Problem: at which biaxial strain in the (001) plane does the in-plane stress of BaSiO3 (Amm2) reach −5.800 GPa, to within 0.500 GPa? We answer this with rigid-ion Morse calculations in LAMMPS 22 Jul 2025. Keep in mind that calculations are available only at -2, -1, +1 and +2 %, so the answer has to be one of these settings.

A first run at +2 % gives 4.676 GPa. So far the result is too high. Recall that more stretching needs more tensile stress. Following that, we try +1 % next and obtain 2.450 GPa. A straight line through the last two runs reaches the target at about −2.7 %. The nearest available setting is −2 %, which gives −5.529 GPa. This is within the tolerance, so the search stops here.